Which of 10 crystals of four elements has a band gap of 3.3 eV, within 0.1 eV? To answer this, we calculate the band gap of one candidate after another with PBE+D3(BJ)-ATM in the unnamed code.

Earlier work has established the formation energy of all candidates. The values are as follows.

```
candidate   structure  formation energy (eV/atom)
MgZnAsF          P3m1                     -1.0726
AlGaIn2S6       P-6m2                     -0.7263
ZrTiSe2S2        P3m1                     -1.3692
GaAgSeS          P3m1                     -0.0344
Ba2ZrSnO6      P4/mmm                     -2.8420
GaInSeS          P3m1                     -0.5553
AlGaIn2Se6      P-6m2                     -0.4626
GaCuSeS          P3m1                     -0.2205
GaTlSeS          P3m1                     -0.3523
Ba2ZrHfO6      P4/mmm                     -3.3925
```

For crystals of four elements, earlier results indicate that the band gap is mostly smaller where the formation energy is higher. The choice of candidate is guided accordingly.

Starting with GaTlSeS, we obtain 0.0 eV.

Since the value is too low, the next candidate should have a lower formation energy. We choose Ba2ZrHfO6 (-3.3925 eV/atom), which gives 3.3 eV.

The value is within the tolerance of the target, and this crystal is the one sought.